**Finding the right biaxial strain in the (001) plane for a target volume per atom of ScNbSi2O8 (I-4m2)**

The question here: at what biaxial strain in the (001) plane does the volume per atom of ScNbSi2O8 (I-4m2) reach 11.03 Å³, within 0.03 Å³? We answer it with PBE calculations in GPAW. In this set of calculations, runs are possible at 0, +1.2, +2.4 and +3.6 % and nowhere in between.

Our first calculation is at 0 %, and it gives 10.67 Å³.

We are too low at the moment. Recall that stretching a crystal usually gives it more volume. Following that, we try +1.2 % next, which gives 10.85 Å³.

A straight line through the last two runs reaches the target at about +2.4 %. The nearest available setting is +2.4 %, and it gives 11.03 Å³.

This lands close enough to 11.03 Å³, and we stop.